The task is to pick from 13 crystals of two elements one whose effective hole mass is 0.730 mₑ, to within 0.030 mₑ. I run PBE calculations in FLEUR for one candidate after another. I took the crystal structures from earlier relaxations with PBEsol.

The table below shows the band gap for every candidate, taken from earlier calculations.

| candidate | structure | band gap (eV) |
|---|---|---|
| Li2Se | antifluorite | 3.0 |
| PbS | rock salt | 0.3 |
| SiGe | zinc blende | 0.6 |
| TiO2 | fluorite | 1.1 |
| SiGe | R-3m | 0.4 |
| GaN | wurtzite | 1.9 |
| Li2S | antifluorite | 3.4 |
| Mg3As2 | P-3m1 | 0.9 |
| CsAu | CsCl type | 0.9 |
| NaCl | rock salt | 5.2 |
| Si2Ge | Imma | 0.5 |
| CaO | rock salt | 3.6 |
| GaN | zinc blende | 1.8 |

In earlier results for crystals of two elements, the effective hole mass is mostly larger when the band gap is larger. This tells me which candidate to try.

My first choice is NaCl, which gives 1.291 mₑ. The value is too high, so the next candidate is Li2Se, with a smaller band gap of 3.0 eV. It yields 0.573 mₑ. The result is below the target. Next I try CaO, whose band gap is larger (3.6 eV), and obtain 0.846 mₑ. A straight line through the last two results puts the target at a band gap of about 3.3 eV. Of the crystals left, Li2S comes nearest (3.4 eV), and it gives 0.719 mₑ. With this I have found the crystal for the target of 0.730 mₑ after four runs.